The search covers 11 crystals that contain vanadium, looking for a formation energy of 1.032 eV/atom within 0.100 eV/atom. I calculated the formation energy for one candidate at a time, with r2SCAN in the unnamed plane-wave code.

From earlier calculations, the volume per atom of each candidate is already known:

```
candidate,volume per atom (Å³)
ZrTi2VN2 (Amm2),12.74
VMoN (Imma),11.17
V12AlSn3 (Fm-3),14.74
Mg4VO5 (I4/m),9.48
NaCa2V3O10 (P4/mmm),11.91
VSi (zinc blende),21.44
YV2InO8 (I-4),11.37
VMoSiGe3 (Cm),14.32
Ti2V2SiGe (P4mm),14.66
ThVB4 (Cmmm),10.95
VRh (CsCl type),13.93
```

Among crystals that contain vanadium, a larger volume per atom has mostly gone with a higher formation energy in earlier results. I used that to guide the choice.

1. For the first run I took ThVB4, and the result is −0.705 eV/atom.
2. That is too low, so the next candidate should have a larger volume per atom: V12AlSn3, with a volume per atom of 14.74 Å³. It gives −0.130 eV/atom.
3. The value is too low. Going to a larger volume per atom leads to VSi at 21.44 Å³, which gives 1.009 eV/atom.

That is close enough to 1.032 eV/atom, so the search stops with this crystal.